The task: find the pressure at which WSi2 (I4/mmm) has a lattice parameter a of 3.2003 Å, within 0.0010 Å. We use PET-OMat-S in UPET for each run. The calculations can be done at 0, 2, 4 and 6 GPa. No other settings are available.

We start at 2 GPa. The result is 3.2186 Å.

With the value too high, we look to what we know: pressure usually shortens the lattice parameters. This points to 4 GPa, which gives 3.2089 Å.

Using a straight line through the last two runs, we expect the target near 5.8 GPa. The closest setting is 6 GPa, and it gives 3.1996 Å.

That is within the tolerance, so the search stops here.